The task: find the biaxial strain in the (111) plane at which AlAs (zinc blende) has a volume per atom of 22.198 Å³, give or take 0.070 Å³. Each trial is a PBEsol calculation run in the unnamed code. Only the settings -2, -1, 0, +1 and +2 % are open to us, so we work with these.

We start at 0 %. The result is 22.842 Å³. The value so far is too high. Since stretching a crystal usually gives it more volume, the next setting should be -2 %. It gives 22.182 Å³. The result falls within the tolerance, so the search is finished after two runs.